At which biaxial strain in the (001) plane does the strain normal to the plane of Fe3Co4Pd (Pm) reach 2.41 %, within 0.20 %? PBEsol calculations in VASP are used to find out. Runs are available only at -1.5, -0.75, +0.75 and +1.5 %.

The first run, at +1.5 %, gives −2.27 %.

The current value is too low, and a crystal that is stretched in a plane usually gets thinner across it. This points to +0.75 % as the next setting. It gives −1.14 %.

From the last two runs, a straight line places the target at roughly −1.61 %, so the nearest available setting, −1.5 %, is run next and gives 2.41 %.

This meets the target of 2.41 % within the allowed deviation. No further runs are needed.